At which strain along [1-100] under uniaxial stress does the uniaxial stress of HfSeS (P3m1) reach −0.874 GPa, within 0.200 GPa? We answer this with PBE+D3(BJ) calculations in GPAW 26.7.0. Keep in mind that runs are possible only at -1.5, -0.75, +0.75 and +1.5 %.

We start at +1.5 % and obtain 1.834 GPa. At this point the value is too high. Recall that more stretching needs more tensile stress. Following this, we move to +0.75 %, which gives 0.927 GPa. Fitting a straight line through the last two results gives about −0.74 %. The next run is at −0.75 %, as close as we can get, and it gives −0.945 GPa. That is within the tolerance, and the search ends here.